For Ge2SiN4 (spinel), we search for the biaxial strain in the (001) plane that brings the minimum direct gap to 2.07 eV. A result within 0.01 eV counts as a match. The method is SCAN, and the program is VASP. Before these calculations, the structures had been relaxed with a different method, PBEsol. Only the following settings are possible for the runs: -2.25, -1.5, -0.75 and 0 %.

The first run is at 0 %. It gives 2.18 eV. The search started at one end of the range, and the result was too high. That leaves only the settings on one side. I chose -0.75 % for the next run. The result was 2.13 eV.

A straight line through the last two runs reaches the target at about -1.65 %. The nearest setting we can use is -1.5 %. It gives 2.07 eV. This is within the tolerance, and the search is finished.